This search varies the strain along [010] under uniaxial stress for MgZn2CdTe4 (Pmm2). The target is a band gap of 1.871 eV, give or take 0.010 eV. The calculations use GLLB-SC in GPAW. The geometries used here were relaxed with PBE first. Calculations can be done for 0, +1.5, +3 and +4.5 % and for no other setting.

The search begins with a run at 0 %, which gives 1.949 eV.

The first run sat at the edge of the available settings. Its value came out too high. All remaining candidates lie on one side, and +1.5 % is next. It yields 1.877 eV. The result lies within the tolerance. No further runs are needed.